At which share of Ge replaced by Si does the longitudinal speed of sound of Mg2Ge (antifluorite) reach 6.9 km/s, within 0.1 km/s? Calculations with PBE in VASP should answer this. Keep in mind that runs are restricted to 0, 25, 50, 75 and 100 %.

We start at 100 % and get 7.7 km/s.
Too high on the first run, at the edge of the range. Only one direction is left to search. With 50 %, the result is 6.6 km/s.
The last two runs, joined by a straight line, point to about 64 %. So the next run is at 75 %, the nearest setting available, and it gives 7.1 km/s.
Between 50 % and 75 % there are no other settings, and the target of 6.9 km/s lies between their results. Neither result is within the tolerance, so no setting fits. The best we have is 75 %, giving 7.1 km/s. A linear estimate places the target near 65 %.